Dependence of the volume per atom of Li2BiSbS4 (Pmma) on the pressure and search for a target value

The pressure at which the volume per atom of Li2BiSbS4 (Pmma) reaches 20.89 Å³, within 0.02 Å³, is determined from calculations with PBE in GPAW 26.7.0. Runs can be carried out at 0, 0.5, 1 and 1.5 GPa and at no other settings.

The initial run is performed at 0 GPa and gives 21.05 Å³. Because pressure lowers the volume per atom, and the current value is too high, the search was moved to 0.5 GPa. There, 20.88 Å³ was obtained. This is within the tolerance of the target, 20.89 Å³, and the search was ended after two runs. The setting that would give exactly 20.89 Å³ is estimated by interpolation to be about 0.471 GPa.